For WSe2 (rutile), we look for the biaxial strain in the plane normal to [001] that brings the pressure to 4.7 GPa, allowing a tolerance of 0.5 GPa. Each run is a calculation with r2SCAN in the unnamed plane-wave code. It is worth stating the constraint explicitly: the only settings available for runs are -3, -1.97, -0.98, -0.72 and +4.73 %.

The first run, at +4.73 %, gives -6.2 GPa. The value so far is too low. Since stretching a crystal lowers the pressure in it, the next setting should lie on the side this indicates, and so we take -0.98 %, which gives 1.5 GPa.

From a linear estimate based on the last two runs, the target should lie near -3.35 %. The run at -3 %, as close as the settings allow, gives 4.5 GPa. This result is within the tolerance, so the search is finished.